The question here is which of 11 crystals that contain titanium reaches a mean nearest-neighbour distance of 2.5597 Å, give or take 0.0300 Å. We calculated the mean nearest-neighbour distance one candidate at a time, using SevenNet-0 in SevenNet. Here is the mean atomic mass of each candidate, which is known before the search starts.

| candidate | mean atomic mass (u) |
|---|---|
| BaTiTe2H2 (Pmm2) | 74 |
| ZrTiN2 (R-3m) | 42 |
| Ba2TiTaO6 (P4/mmm) | 60 |
| LaYTi2S6 (Fm-3m) | 52 |
| TiMo2SnSe8 (C2/m) | 83 |
| Ti2CuRu (P4/mmm) | 65 |
| TiSO5 (Pnma) | 23 |
| Ti2Pb2SO5 (Amm2) | 62 |
| TiSiC2 (R3m) | 25 |
| TiV2WO8 (Pm) | 38 |
| TiSiO4 (P2) | 23 |

Earlier results for crystals that contain titanium show that those with a higher mean atomic mass mostly have a larger mean nearest-neighbour distance. We used this to guide which candidate to try.

First we calculated BaTiTe2H2: 2.2863 Å. This is lower than we want, so we went to TiMo2SnSe8, whose mean atomic mass of 83 u is higher. We get 2.5743 Å. Since this is within the tolerance of the target, we can stop here.